# Sn4SeS3 (Cmmm): density as controlled by biaxial strain in the (001) plane

The question addressed here is what biaxial strain in the (001) plane gives Sn4SeS3 (Cmmm) a density of 5.495 g/cm³, to within 0.007 g/cm³. Each step is a calculation with PBEsol, carried out in VASP. The available settings are limited to 0, +0.75, +1.5 and +2.25 %.

Run 1 is at 0 % and gives 5.547 g/cm³. The value so far is too high. Since stretching a crystal usually lowers its density, the next run used +1.5 %, which gave 5.447 g/cm³. The last two runs, joined by a straight line, point to about +0.78 %. Taking the nearest available setting, +0.75 %, gives 5.497 g/cm³. That lies close enough to 5.495 g/cm³, and the search stops after three runs.